**Dependence of the transverse strain of Nb4N3 (I4/mmm) on strain along [110] under uniaxial stress**

This entry determines the strain along [110] under uniaxial stress at which the transverse strain of Nb4N3 (I4/mmm) reaches 0.5 %, within 0.1 %, using PBEsol calculations in VASP. The data cover the settings -1.5, -0.75, +0.75 and +1.5 % and no others.

The first run, at -0.75 %, gives 0.2 %. So far the result is too low, and a crystal that is stretched in one direction usually shrinks across it. The search therefore moves to -1.5 %, which gives 0.5 %. With that, the result lies within the tolerance, and the search stops after two runs.